## Finding the pressure that gives Nb2C (CdI2 type) the wanted mean nearest-neighbour distance

Task: find the pressure at which the mean nearest-neighbour distance of Nb2C (CdI2 type) reaches 2.1906 Å, within 0.0010 Å. We answer this with r2SCAN calculations in the unnamed plane-wave code. Pick the setting from this list: 0, 3, 6 and 12 GPa. Other values cannot be run.

We start at 0 GPa. The result is 2.1978 Å.

So far the result is too high. We use a known fact here: pressure usually brings the atoms closer together. This points to 6 GPa, which gives 2.1843 Å.

A straight line through the last two runs reaches the target at about 3.2 GPa. The nearest available setting is 3 GPa. It gives 2.1910 Å.

At 3 GPa we get 2.1910 Å. This meets the target of 2.1906 Å. It took three runs.